**Finding the strain along [0001] under uniaxial stress at which CaCO3 (R-3c) reaches a chosen volume per atom**

Calculations with PET-OMAD-S in UPET are used to find out which strain along [0001] under uniaxial stress brings the volume per atom of CaCO3 (R-3c) to 12.229 Å³, to within 0.010 Å³. Only a fixed set of settings is available for the runs, namely -1.5, 0, +1.5 and +3 %.

The value at 0 %, the first setting tried, is 12.147 Å³. At this stage the value is too low. Since stretching a crystal usually gives it more volume, the search moved to +1.5 %, and the calculation there gave 12.233 Å³.

This is within the tolerance of the target, so the search ends here. Interpolation between the runs gives about +1.43 % as the setting for exactly 12.229 Å³.